Which of 13 crystals that contain germanium has a mean nearest-neighbour distance of 1.78 Å, within 0.04 Å? We calculate the mean nearest-neighbour distance for one candidate at a time, with PBEsol in CP2K.

We already know the mean atomic mass for each candidate:

| candidate | structure | mean atomic mass (u) |
|---|---|---|
| SiGe2SnO8 | Immm | 35.0 |
| SiGe2SnO8 | P1 | 35.0 |
| TiNi2Ge | Pmmn | 59.5 |
| SiGeO4 | I4_1md | 27.5 |
| GeBi2Te4 | I-4m2 | 143.0 |
| Ti2VGe6 | C222 | 64.7 |
| Si2GeN4 | Imma | 26.4 |
| Co2NiPtGe8 | C2/m | 79.4 |
| GeSnPb2 | P-4m2 | 151.4 |
| WGe2 | I4/mmm | 109.7 |
| NiPdGe2 | P2_1/m | 77.6 |
| Cs4TiGeCl12 | R-3m | 59.9 |
| BaPd2GeP | P4mm | 90.8 |

For crystals that contain germanium, earlier results link the two properties: when the mean atomic mass is higher, the mean nearest-neighbour distance is mostly larger. We choose candidates with this in mind.

The search begins with Cs4TiGeCl12, at a mean nearest-neighbour distance of 2.63 Å.

This is too high. So we pick a crystal with a lower mean atomic mass: SiGeO4, with 27.5 u. It gives 1.80 Å.

This crystal fits the target of 1.78 Å. We end the search here.